At what biaxial strain in the (001) plane does the in-plane stress of ZrHfNb2O8 (P-4m2) reach -11.83 GPa, to within 1.00 GPa? We answer this with calculations using PET-MAD-S 1.6 in UPET 0.3.1. Only the settings -2, -1, +1 and +2 % are open to calculation, and no values in between can be tried.

The first run, at -1 %, gives -5.83 GPa. So far the value is too high. Physics gives a clear hint here: more stretching needs more tensile stress. Following that hint, we move to -2 % and obtain -12.00 GPa. The search is finished, since this value is close enough to -11.83 GPa. It took two runs. Between the runs, interpolation gives about -1.97 % as the setting for exactly -11.83 GPa.